**Target maximum zone-centre phonon frequency without LO shift in crystals of space group R3m**

The question is which of 10 crystals of space group R3m has a maximum zone-centre phonon frequency without LO shift of 453 cm⁻¹, within 10 cm⁻¹. The maximum zone-centre phonon frequency without LO shift is calculated with r2SCAN in the unnamed code, one candidate after the other.

The table lists the volume per atom of each candidate from earlier calculations.

```
candidate	volume per atom (Å³)
Zn2CdHgSe4	25.86
Hg5Te2Se2S	31.15
Ga4In3Sb7	31.62
Zn2CdHgTe4	31.91
AlGa3P4	20.33
Zn2CdHgS4	22.51
Si3Ge11	22.16
GaAlSb2	29.17
Si3Sn	23.53
AlIn3As2P2	25.66
```

The choice follows a trend seen in earlier results for crystals of space group R3m. When the volume per atom is larger, the maximum zone-centre phonon frequency without LO shift is mostly lower.

1. Candidate 1 is Ga4In3Sb7, with a result of 215 cm⁻¹.
2. This falls short. The next candidate, Si3Ge11, has a smaller volume per atom of 22.16 Å³. Its result is 405 cm⁻¹.
3. Too low. We pick a candidate with a smaller volume per atom, AlGa3P4 (20.33 Å³). The result is 455 cm⁻¹.

This crystal meets the target of 453 cm⁻¹. The search ends here.